To locate the biaxial strain in the (0001) plane at which AlBN2 (R3m) attains a minimum direct gap of 3.853 eV within 0.006 eV, we performed PBEsol calculations in VASP 6.6.1 at several settings. Runs are available at -2, -1, 0, +1 and +2 % and at no other setting.

We begin at 0 %, where the calculation yields 3.815 eV. Since the value is too low and a single point cannot indicate which way to proceed, a second run at +1 % follows. It gives 3.850 eV. The result therefore agrees with the target of 3.853 eV within the tolerance, and no further runs are needed.